Which biaxial strain in the (010) plane gives AlPO4 (P2_1) a volume per atom of 15.457 Å³, within 0.090 Å³? Runs with PBE in Quantum ESPRESSO are carried out until this is settled. The setup permits calculations at -3, -1.5, 0, +1.5 and +3 %, and no other values can be chosen.

At 0 %, the calculation yields 16.167 Å³. The value obtained so far is too high. Since stretching a crystal usually gives it more volume, the next run uses −3 %, which gives 15.263 Å³. The target lies between the results at −3 % and 0 %, so the next run is made at −1.5 %, between them. It gives 15.704 Å³. The results for the neighbouring settings −3 % and −1.5 % enclose the target of 15.457 Å³, but both miss the tolerance. Of the two, −3 % is closer, at 15.263 Å³. A linear fit between them suggests that the target would be met at about −2.3 %.